Finding the thickness of a film with (010) faces that brings TiMo (Cmmm) to a chosen mean nearest-neighbour distance

To find where the mean nearest-neighbour distance of TiMo (Cmmm) comes to 2.714 Å, within 0.001 Å, we vary the thickness of a film with (010) faces and calculate each setting with SevenNet-l3i5 in SevenNet 0.13.0. Only the settings 6.9, 9.2, 11.6 and 13.9 Å are available for calculation.

Starting at 6.9 Å, we get 2.692 Å. The search starts at an extreme setting, and the value there is too low. That leaves only one direction to go. Setting 11.6 Å comes next and yields 2.708 Å. The last step went the right way but not far enough, so we move on to 13.9 Å. It gives 2.714 Å. This one is within the tolerance, and the search finishes.